# Screening crystals of space group C2 for a given minimum direct gap

Question: which of 11 crystals of space group C2 reaches a minimum direct gap of 5.622 eV, within 0.200 eV? I compute candidates one by one using rSCAN in GPAW. Before these calculations, all structures were relaxed with PBEsol. The mean atomic mass is already known for each candidate, as listed below.

```
candidate	mean atomic mass (u)
GaAlN2	31.18
Si3Ge2SnN8	32.88
YAlN2	35.98
CsRbTiI3Br3	98.52
Ga3In2N5	50.88
YScSi2O7	27.46
CsRbSnI3Br3	106.39
LaYSi2O7	36.00
Si2SnO6	30.10
LuYSi2O7	39.28
CsRbZrI3Br3	103.33
```

Earlier results for crystals of space group C2 show that those with a higher mean atomic mass mostly have a smaller minimum direct gap. I use this to guide the choice. My first run is for Si2SnO6. The minimum direct gap is 4.211 eV. Since the value falls short, I move to a lower mean atomic mass and choose YScSi2O7 (27.46 u). The result is 5.524 eV. This crystal fits the requirement. Search complete.